# Density of NbPbNO2 (P4/mmm) as a function of pressure

We want to know the pressure at which NbPbNO2 (P4/mmm) has a density of 8.949 g/cm³, to within 0.020 g/cm³. The runs below were done with PBEsol in VASP. Calculations are available only at the following settings: 0, 3, 6 and 12 GPa.

The search begins with a run at 0 GPa. The result is 8.707 g/cm³.

At this point the result is too low. It is known that pressure raises the density. The search therefore continues with 3 GPa, and the value becomes 8.832 g/cm³.

Drawing a straight line through the last two results, we expect the target at about 5.8 GPa. The run at 6 GPa, the nearest setting we can use, gives 8.953 g/cm³.

That is close enough to the target of 8.949 g/cm³, and the search ends after three runs.